There are 14 crystals that contain zinc to choose from, and the goal is a band gap of 1.60 eV within 0.09 eV. Candidates are calculated in turn with G0W0@LDA in ABINIT 10.8.3. All geometries come from an earlier relaxation with PBE.

Here is the mean atomic mass for all candidates, which was known beforehand.

| candidate | structure | mean atomic mass (u) |
|---|---|---|
| ZnSe | zinc blende | 72.18 |
| ZnO | rock salt | 40.69 |
| ZnS | zinc blende | 48.72 |
| MgZnF4 | Cmmm | 27.61 |
| LiZnF3 | cubic perovskite | 25.86 |
| MgZnO2 | P-4m2 | 30.42 |
| ZnPb2S3 | P3m1 | 95.99 |
| MgZnO2 | P3m1 | 30.42 |
| Zn2SeS | P-4m2 | 60.45 |
| Zn2SeS | P3m1 | 60.45 |
| ZnO | wurtzite | 40.69 |
| ZnTe | zinc blende | 96.49 |
| Zn3Se2S | P3m1 | 64.36 |
| ZnO | zinc blende | 40.69 |

Among crystals that contain zinc, a higher mean atomic mass has mostly gone with a smaller band gap in earlier results, so the next candidate is chosen accordingly.

I started with ZnO (wurtzite) and got a band gap of 2.20 eV. The result is above the target, so I moved to a crystal with a higher mean atomic mass, namely ZnS at 48.72 u. It gives 3.19 eV. ZnS broke the rule of thumb and moved the result away from the target, so more than the mean atomic mass is involved. The search continues. To bring the value down, the next candidate has a higher mean atomic mass: Zn3Se2S (64.36 u). The result is 1.81 eV. A straight line through the last two results puts the target at a mean atomic mass of about 66.74 u. Of the remaining candidates, ZnSe comes closest with 72.18 u, and it gives 1.81 eV. The last result lies above the target. Going to a higher mean atomic mass, the choice is ZnPb2S3 with 95.99 u, giving 1.66 eV. That result is within the tolerance of the target, so this is the crystal the search was after.